The task was to find, by calculation with PW91 in SIESTA 5.4.2, the pressure at which Hf4WSi5 (R-3m) has a lattice parameter a of 3.6919 Å within 0.0050 Å. Keep in mind that we can run it at 0, 3, 6, 9 and 12 GPa, and at no other setting.

The first setting tried was 0 GPa, and it gave 3.7462 Å.

The value so far is too high. Since pressure usually shortens the lattice parameters, the next setting belongs on the side that corrects this, so I tried 3 GPa, which gives 3.7182 Å.

Drawing a straight line through the last two results puts the target at roughly 5.8 GPa. The closest setting I could use was 6 GPa, and it gave 3.6932 Å.

That meets the target within the tolerance, so there was no need to go further. In all, the search used three runs.